**Matching a target minimum direct gap within crystals that contain nitrogen**

Goal: among 9 crystals that contain nitrogen, one with a minimum direct gap of 0.661 eV, within 0.100 eV. Candidates run one by one with r2SCANh in VASP. Relaxation of the structures was done earlier, with PBEsol.

Each candidate with its known mean atomic mass:

\begin{tabular}{lrr}
\hline
candidate & structure & mean atomic mass (u) \\
\hline
Y3Al2InN6 & P31m & 43.30 \\
AlN & WC type & 20.49 \\
Sc3Al2N5 & R-3m & 25.89 \\
ScGaB2N4 & P-42m & 24.04 \\
AlN & rock salt & 20.49 \\
GaInN2 & P3m1 & 53.14 \\
Ti2N2O & Cmc2\_1 & 27.95 \\
ScInN2 & P-6m2 & 46.95 \\
Au4NF & P-43m & 136.81 \\
\hline
\end{tabular}

Earlier results for crystals that contain nitrogen show that those with a higher mean atomic mass mostly have a smaller minimum direct gap. This guides the choice.

First candidate: Y3Al2InN6, minimum direct gap 2.406 eV.

To bring the result down, GaInN2 was tried, having a higher mean atomic mass of 53.14 u. It gives 1.329 eV.

The result is too high, so Au4NF follows, its mean atomic mass higher at 136.81 u. Result 0.634 eV.

That meets the target. The search ends with this crystal after three runs.